This section describes how I searched for the biaxial strain in the (0001) plane at which the density of Cs2ZrZn3F12 (R-3m) equals 3.99 g/cm³ within 0.01 g/cm³, with calculations at the SevenNet-l3i5 level in SevenNet. Only 0, +1.2, +2.4 and +3.6 % can be used as settings.

Starting at 0 %, I obtain 4.05 g/cm³.

At this point the result was too high. It is known that stretching a crystal usually lowers its density, so the next run used +2.4 % and gave 3.94 g/cm³.

Drawing a straight line through the two most recent results puts the target at roughly +1.3 %. The nearest setting I can use is +1.2 %. It gives 3.99 g/cm³.

This is within the tolerance of the target, so I stopped the search here.